For Al3B5As8 (Pm), we search for the pressure that gives a lattice parameter c of 8.8161 Å within 0.0300 Å. The runs use rev-vdW-DF2 in Quantum ESPRESSO. Calculations are available only at 0, 2, 4 and 6 GPa.

Run one uses 0 GPa and gives 9.3419 Å. The current result is too high. It is known that pressure usually shortens the lattice parameters. The search therefore moves to 4 GPa, which gives 8.9438 Å.

Drawing a straight line through the last two results points to about 5.3 GPa. At the nearest setting, 6 GPa, the result is 8.8203 Å. This value is close enough to 8.8161 Å. The search is complete after three runs.